### The band gap of Ga4SeS3 (P3m1) as a function of the biaxial strain in the (0001) plane

At which biaxial strain in the (0001) plane does the band gap of Ga4SeS3 (P3m1) reach 1.982 eV, within 0.010 eV? We answer this with a series of HSE06@PBE calculations in GPAW. The crystal structures used here had been relaxed beforehand with a different method, PBE+D3(BJ). Only the settings 0, +0.5, +1 and +1.5 % were available for the calculations, and any answer must be drawn from them.

The first run, at 0 %, gives 2.110 eV. With the first run at a limit of the range and its value too high, the search could move in one direction only. It turned next to +0.5 %, and the result was 2.072 eV. Drawing a straight line through the last two results places the target near +1.68 %. The run at +1.5 %, the nearest possible setting, gives 1.852 eV. A straight line through the last two runs reaches the target at about +0.91 %. The nearest available setting is +1 %, which gives 1.978 eV. This lies within the tolerance, so the search ends here.

Each run described in this section appears in the table below, arranged in the order in which it was made.

| strain (%) | band gap (eV) |
|---|---|
| 0 | 2.110 |
| 0.5 | 2.072 |
| 1.5 | 1.852 |
| 1 | 1.978 |